The aim is to find the pressure at which Pt (fcc) reaches a density of 21.01 g/cm³, to within 0.03 g/cm³. We use r2SCAN calculations, run in the unnamed plane-wave code. Calculations are only available at the following settings: -2, -1, 0, 7, 15, 30, 50, 75 and 100 GPa.

Our first run is at 75 GPa and gives 25.20 g/cm³. With the value too high at this point, the physics helps: pressure raises the density. Following that, the next setting is 15 GPa, which gave 22.23 g/cm³.

Following a straight line through the last two runs, the target falls at about −9.6 GPa. So the next run is at −2 GPa, the nearest available setting, giving 21.02 g/cm³. This is close enough to the target of 21.01 g/cm³, and the search ends after three runs.